This search fixes the share of B replaced by C for which LuYIr6B4 (P6/mmm) reaches a density of 14.97 g/cm³, give or take 0.02 g/cm³. Calculations: PBE, VASP. The only settings we can calculate are 0, 25, 50, 75 and 100 %.

We start at 100 % and get 15.46 g/cm³. At the extreme setting tried first, the value is too high, so only one direction is open. The next run takes 50 % and returns 15.22 g/cm³.

Right direction, too short a step. The next run at 25 % gives 15.08 g/cm³. From the last two runs a straight line gives roughly 5 %. We take 0 % as the nearest setting. Result: 14.98 g/cm³. That lies close enough to 14.97 g/cm³, and the search ends after four runs.